# Choosing one of the crystals that contain gallium by its mean nearest-neighbour distance

The question here was which of the 15 crystals that contain gallium reaches a mean nearest-neighbour distance of 2.725 Å to within 0.030 Å. I used PBE+D3 in VASP and calculated the candidates one after the other. For every candidate the mean atomic mass was known beforehand, as shown in the table.

| candidate | structure | mean atomic mass (u) |
|---|---|---|
| Al3Ga2InAs6 | P31m | 65.40 |
| Ga6PN5 | P3m1 | 43.28 |
| GaSe | P-6m2 | 74.35 |
| GaS | P6_3/mmc | 50.89 |
| Al3Ga2InN6 | P31m | 34.94 |
| GaBP2 | P3m1 | 35.62 |
| GaAlN2 | P4/mmm | 31.18 |
| GaAl3As4 | P-43m | 56.29 |
| GaAs | rock salt | 72.32 |
| Ga3InS4 | P3m1 | 56.53 |
| Ga3Te4 | Fd-3m | 102.80 |
| GaInAs2 | P-4m2 | 83.60 |
| Ga2TeSe | P-6m2 | 86.50 |
| SrLaGaO4 | I4mm | 51.46 |
| Ga2SeS | P-6m2 | 62.62 |

Earlier results for crystals that contain gallium show that those with a higher mean atomic mass mostly have a larger mean nearest-neighbour distance. I used this to guide my choice.

For GaSe, the first candidate, I got a mean nearest-neighbour distance of 2.463 Å. This was too low, so I chose a crystal with a higher mean atomic mass next: Ga3Te4, whose mean atomic mass is 102.80 u. It gave 2.733 Å. So this is the crystal I was searching for, and I stopped at this point.